The question is which thickness of a hydrogen-capped film with (110) faces gives C (diamond) a minimum direct gap of 2.76 eV, allowing a deviation of 0.03 eV. I answer it with GPAW 26.7.0, at the PBE+D3(BJ) level. Before these calculations I relaxed the crystal structures with a different method, PBEsol. Calculations can be done at 3.8, 5, 6.3 and 7.5 Å and at no other settings.

I start at 5 Å and obtain 2.34 eV.

That is too low, and one run does not show which way to go, so I make a second run at 6.3 Å. It gives 2.26 eV.

The last step went the wrong way, so I turn to 3.8 Å, on the other side. It gives 2.75 eV.

This meets the target of 2.76 eV within the tolerance, so no further run is needed.

For reference, here are all the runs described so far, in the order they were made.

| thickness (Å) | minimum direct gap (eV) |
|---|---|
| 5 | 2.34 |
| 6.3 | 2.26 |
| 3.8 | 2.75 |